## Matching the density of Ag (hcp) to a target by changing the biaxial strain in the (0001) plane

This section finds the biaxial strain in the (0001) plane that gives Ag (hcp) a density of 10.875 g/cm³. The tolerance is 0.020 g/cm³. revPBE+D3(BJ) calculations in CP2K 2026.2 are used. Calculations can be done at -3, -2, -1 and 0 % only.

At −2 %, the first run gives 11.020 g/cm³.

So far the value is too high. We know that stretching a crystal usually lowers its density. The search therefore moves to −1 % and obtains 10.885 g/cm³.

The target is met within the tolerance, and the search is complete.